The aim was to find the biaxial strain in the (001) plane at which the mean nearest-neighbour distance of Ta3Nb2N5 (Amm2) reached 2.2069 Å, within 0.0010 Å. This was answered with r2SCAN calculations in the unnamed code. Only the settings -1, -0.5, 0, +0.5 and +1 % were available for the runs.

At -0.5 %, the first run gave 2.2127 Å. Because stretching a crystal usually moves its atoms apart and the value so far was too high, the setting -1 % was tried next. It gave 2.2070 Å. The result fell within the tolerance, and no further runs were needed.